Finding the share of Ge replaced by Si at which AlGaGeO5 (Pc) reaches a set lattice parameter c

At which share of Ge replaced by Si does the lattice parameter c of AlGaGeO5 (Pc) reach 9.95 Å, within 0.01 Å? I answer this with r2SCAN calculations in the unnamed code. The available settings are 0, 25, 50, 75 and 100 %. I cannot run the calculation at any other value.

I start at 100 %, which gives 9.80 Å.

Run one was made at the extreme setting and fell short of the target. With the remaining settings all on one side, 50 % came next. Its result was 9.91 Å.

Drawing a straight line through the last two points, I expect the target at about 32 %. The run at 25 %, the nearest setting, gives 9.95 Å.

That is within the tolerance, so the search stops here.